**Finding the pressure at which SnO2 (rutile) reaches a target density**

Using PBEsol in Quantum ESPRESSO, I look for the pressure at which SnO2 (rutile) reaches a density of 7.218 g/cm³, within 0.020 g/cm³. Runs are available at 0, 4, 8 and 12 GPa and at no other settings.

Run one, at 0 GPa: 6.815 g/cm³. My current result is too low, and pressure raises the density. I therefore chose 4 GPa and obtained 6.955 g/cm³. Drawing a straight line through the last two results puts the target near 11.5 GPa. At 12 GPa, the nearest setting, I obtain 7.205 g/cm³. This meets the target within the tolerance, which ends the search after three runs.